PBEsol calculations in Quantum ESPRESSO 7.5, done one candidate at a time, are used to find which of 13 crystals of space group P4/mmm has a linear thermal expansion coefficient at 300 K within 1.00 ×10⁻⁶/K of 12.63 ×10⁻⁶/K. The table below gives the Debye temperature for each candidate, taken from earlier calculations.

```
candidate	elastic Debye temperature (K)
Sr2CaSbN	345
TiAlN2	1011
Y2SeS	323
NbAlRu2	488
HfNbC2	642
CsRbI2	100
AgAu	201
AlCuIr2	377
CsRbBr2	124
Al2RhIr	433
VRh	473
CsRbF2	191
CsRbCl2	151
```

The choice is guided by earlier results for crystals of space group P4/mmm, in which a higher Debye temperature mostly goes with a smaller linear thermal expansion coefficient at 300 K.

Starting with CsRbCl2, we obtain 38.57 ×10⁻⁶/K. The result is too high. Going to a higher Debye temperature leads us to HfNbC2 (Debye temperature 642 K), with a result of 5.58 ×10⁻⁶/K. We next take NbAlRu2, whose Debye temperature of 488 K is closest to the linear estimate of 537 K from the last two results. It gives 6.62 ×10⁻⁶/K. The result is too low. Going to a lower Debye temperature leads us to Sr2CaSbN (Debye temperature 345 K), with a result of 13.14 ×10⁻⁶/K. This crystal meets the target within the tolerance, and no further candidates need to be checked.